### Volume per atom of HfB2 (P6/mmm) as a function of strain along [0001] under uniaxial stress

The aim is to find the strain along [0001] under uniaxial stress for which HfB2 (P6/mmm) has a volume per atom of 9.807 Å³, to within 0.009 Å³. Calculations with AM05, carried out in SIESTA, serve this purpose. For this purpose, computations are limited to the values 0, +1, +2 and +3 %.

At 0 %, the first run produces a value of 9.746 Å³.

It is known that stretching a crystal usually gives it more volume. As the value at this stage is too low, the search proceeds to +1 %, which gives 9.806 Å³.

The value falls within the accepted tolerance, which brings the search to an end after two runs.